Selecting among sheets that contain sulfur by effective hole mass

The aim is to find, among 8 sheets that contain sulfur, one whose effective hole mass equals 0.224 mₑ within 0.040 mₑ. Candidates are calculated one at a time with PBE, using CP2K. Structural relaxation had been carried out with r2SCAN+D3(BJ) before the present calculations. The band gap of each candidate is known from earlier calculations and is listed below.

```
candidate          form  band gap (eV)
W2MoS6     single layer            1.7
W3SeS5         2 layers            1.2
WMo2Se3S3      2 layers            1.1
WMoS4          2 layers            1.2
Hf2TiS6        2 layers            0.6
PtSn2Se5S  single layer            1.5
HfSeS      single layer            0.9
WMoSe2S2       2 layers            1.3
```

Earlier results for sheets that contain sulfur link a larger band gap to a larger effective hole mass in most cases, and the candidates are chosen accordingly.

1. As the first candidate, WMo2Se3S3 has an effective hole mass of 1.186 mₑ.
2. To lower the result, we select HfSeS, with a smaller band gap of 0.9 eV. Its value is 0.215 mₑ.

The search ends with HfSeS, whose result of 0.215 mₑ agrees with 0.224 mₑ within the tolerance.